Target: a minimum direct gap of 2.785 eV for Mg2ZnO3 (Immm), within 0.040 eV. Setting: thickness of a film with (001) faces. Method: HSE06 in the unnamed plane-wave code. We used structures relaxed with PBE. Calculations are available only at 4.5, 9.1, 13.6 and 18.2 Å.

The search begins at 4.5 Å, with a result of 1.754 eV. The search began at an end of the available settings. That result falls short of the target. The next candidate is 9.1 Å, on the only side left. It yields 2.784 eV. This value is close enough to 2.785 eV. The search is complete after two runs.